For Si2GeP4 (P2_1/m), the aim is to find the biaxial strain in the (100) plane at which the strain normal to the plane comes to 3.184 % within 0.300 %. Calculations with PBEsol, carried out in GPAW 26.7.0, settle the matter. The calculations, however, can be carried out only at the settings -2.4, -1.2, +1.2 and +2.4 %, and the answer must therefore be sought among these values.

The search opens with a run at −1.2 %, which gives 1.386 %.

It is known that a crystal that is stretched in a plane usually gets thinner across it. With the current value too low, this fixes the side on which the search must continue, and the run with −2.4 % returned 3.338 %.

The value is within the tolerance, so the search stops at this point.